Among 9 crystals of space group I222, we look for a formation energy of -0.6714 eV/atom, with a tolerance of 0.0900 eV/atom. The formation energy is calculated with PBEsol in the unnamed plane-wave code, one crystal after another. The mean atomic mass is already known for every candidate and is listed below.

```
candidate	mean atomic mass (u)
ZrTi2NbGe4O16	34.43
MgZnSi2O6	24.18
Al2GaInTe4	93.61
InTlS2	95.83
GaInTe2	109.94
BaAg2GeSe4	92.70
KNaAlGaTe4	83.65
AlGaIn2Te4	104.59
ZnHg5Te6	152.83
```

Among crystals of space group I222, a higher mean atomic mass has in earlier results mostly gone with a higher formation energy, and we use this to pick the next candidate.

We start with MgZnSi2O6, which gives -2.5518 eV/atom. Too low, so we pick a higher mean atomic mass. For AlGaIn2Te4, with 104.59 u, we get -0.1517 eV/atom. A linear estimate from the last two results places the target near a mean atomic mass of 87.18 u. The closest remaining candidate is KNaAlGaTe4, with 83.65 u. It gives -0.6560 eV/atom. The search ends here, since this crystal is the one sought.